Calculations with r2SCAN in the unnamed plane-wave code are used to determine the biaxial strain in the (001) plane at which AlPO4 (I-4) has a minimum optical phonon frequency of 129.8 cm⁻¹, to within 0.9 cm⁻¹. Calculations are available only at the following settings: -2.25, -1.5, -0.75 and 0 %.

Starting at −2.25 %, the result is 140.1 cm⁻¹.

A value that is too high at the very end of the range leaves only one direction open. The search accordingly moves to −0.75 %, where the result is 131.5 cm⁻¹.

The change was in the right direction but too small, so we go on to 0 % and obtain 126.9 cm⁻¹.

No available setting meets the target of 129.8 cm⁻¹ within the tolerance. The results for the neighbouring settings −0.75 % and 0 % bracket it, but both miss. Of the two, −0.75 % comes closest, giving 131.5 cm⁻¹, and linear interpolation places the target at roughly −0.47 %.

Taken together, the runs described above are shown in the table that follows, in the order they were completed.

| strain (%) | min. optical phonon at Γ (cm⁻¹) |
|---|---|
| −2.25 | 140.1 |
| −0.75 | 131.5 |
| 0 | 126.9 |